The target is a minimum direct gap of 5.0 eV, within 0.2 eV. The candidates are 14 crystals that contain lanthanum. They are calculated one after the other with HSE06@PBE in GPAW 26.7.0. These calculations start from structures already relaxed with PBEsol. Each candidate's mean atomic mass is already available. The table shows it:

| candidate | structure | mean atomic mass (u) |
|---|---|---|
| LaLuO3 | P2_1/m | 72.38 |
| LaPS4 | I-4 | 49.69 |
| LaH2F | P4/mmm | 39.98 |
| LaYTe3 | P3m1 | 122.12 |
| La2YTaO7 | Cmmm | 59.97 |
| LaTaO4 | I-4m2 | 63.98 |
| LaBiSe2O | P4/nmm | 104.37 |
| NaLaPb2O6 | I-42m | 67.23 |
| La2YAl3O9 | Cmmm | 39.44 |
| LaLuAl2O6 | P4/nbm | 46.38 |
| NaLaTa2O7 | P4/mmm | 57.80 |
| KLaO2 | R-3m | 52.50 |
| NaLaTe2 | R-3m | 104.27 |
| LiLaW2S8 | I-4 | 64.17 |

Among crystals that contain lanthanum, those with a higher mean atomic mass mostly have a smaller minimum direct gap. We use this trend to choose the next candidate.

The first candidate is KLaO2. Its minimum direct gap comes out at 5.4 eV. Too high. Next comes La2YTaO7, whose mean atomic mass is higher at 59.97 u. Its result is 5.0 eV. Its result lies within the tolerance of the target value, 5.0 eV. This crystal is the one sought.